### Search for the thickness of a film with (001) faces that gives FeCo (Imma) the wanted mean nearest-neighbour distance

For FeCo (Imma), the thickness of a film with (001) faces was sought at which the calculated mean nearest-neighbour distance equals 2.35 Å within 0.01 Å. All runs used PBEsol in GPAW. Runs are restricted to 4, 7.9, 11.9 and 15.9 Å.

The first run, at 7.9 Å, gives 2.39 Å.

This is above the target, and since a single run does not show which direction to take, a second run follows at 4 Å, giving 2.35 Å.

With this value inside the tolerance, the search is complete.